### Biaxial strain in the (001) plane as a control on the maximum zone-centre phonon frequency without LO shift of MgZnF4 (Cmmm)

At which biaxial strain in the (001) plane does the maximum zone-centre phonon frequency without LO shift of MgZnF4 (Cmmm) come to 484.8 cm⁻¹, within 2.0 cm⁻¹? Calculations with revPBE in SIESTA are used to answer this. Runs are possible at -2, -1, 0, +1 and +2 % only, so the answer has to be one of these settings.

The search begins at 0 %, with a result of 478.6 cm⁻¹. A second run at +1 % is needed, because the value is too low and one point alone does not show the direction. It gives 462.4 cm⁻¹.

That step was in the wrong direction. On the other side, at -1 %, the result is 480.1 cm⁻¹. The last two runs, joined by a straight line, point to about -1.5 %. The run is made at -2 %, the nearest available setting, with a result of 491.7 cm⁻¹. The search ends without a match. Settings -2 % and -1 % are neighbours and their results bracket 484.8 cm⁻¹, yet both fall outside the tolerance. Of the two, -1 % comes closest at 480.1 cm⁻¹. Linear interpolation puts the target at about -1.4 %.